Which of these 12 crystals of space group I4/mmm has a volume per atom of 19.093 Å³, within 0.300 Å³? To find out, I calculate the volume per atom for one candidate at a time with PBEsol in the unnamed code. We already know the mean atomic mass of all the candidates. They are listed here:

| candidate | mean atomic mass (u) |
|---|---|
| Al4CuW | 59.22 |
| Hf2Mo | 150.98 |
| Lu2CuO4 | 68.21 |
| V2Mo | 65.94 |
| LaPt2Si2 | 117.05 |
| Sc2AlN3 | 26.49 |
| Au2Pd | 166.79 |
| Y2CuO4 | 43.62 |
| AlCuPt2 | 120.17 |
| Au2Sn | 170.88 |
| YC2 | 37.64 |
| Sc2InN3 | 41.13 |

Earlier results for crystals of space group I4/mmm show that those with a higher mean atomic mass mostly have a larger volume per atom, so I used that to guide the choice. The first calculation, for LaPt2Si2, gave 17.914 Å³. Since the result is below the target, I moved to a higher mean atomic mass and took Hf2Mo (150.98 u), which gave 19.120 Å³. That matches the target of 19.093 Å³ within the tolerance, so this is the crystal I was looking for. It took two runs to find it.